Among 11 crystals of four elements, one with a formation energy of −2.469 eV/atom within 0.100 eV/atom is sought. Candidates are calculated one after another using PBEsol in GPAW 26.7.0. The mean atomic mass of each candidate is already known and is listed below.

```
candidate,mean atomic mass (u)
Ba2ZrTiO6 (Amm2),51.0
ZrTiGe2O6 (P4mm),38.0
ZrTiGe2O8 (Immm),34.4
TlSbPBr (R3m),109.3
Al2Ga3InAs6 (Pm),69.0
Ca2HfPbO6 (I4/m),56.2
Fe6SiGe2Sn3 (P3m1),72.0
ZrHfAsC (P4/mmm),89.2
Ba2ZrTiO6 (P4/mmm),51.0
CaZnHgS3 (P3m1),67.0
ScNb2AlO8 (C222),32.1
```

Earlier results for crystals of four elements show that those with a higher mean atomic mass mostly have a higher formation energy. This trend guides the choice of candidates.

1. The initial calculation, for Ba2ZrTiO6 (Amm2), yields −3.279 eV/atom.
2. This is too low, so a crystal with a higher mean atomic mass is taken next: CaZnHgS3, whose mean atomic mass is 67.0 u. It gives −0.903 eV/atom.
3. By a linear estimate, the target corresponds to a mean atomic mass of about 56.5 u. Ca2HfPbO6, whose mean atomic mass of 56.2 u is nearest among the remaining candidates, yields −2.531 eV/atom.

This crystal is therefore the one sought, and the search ends.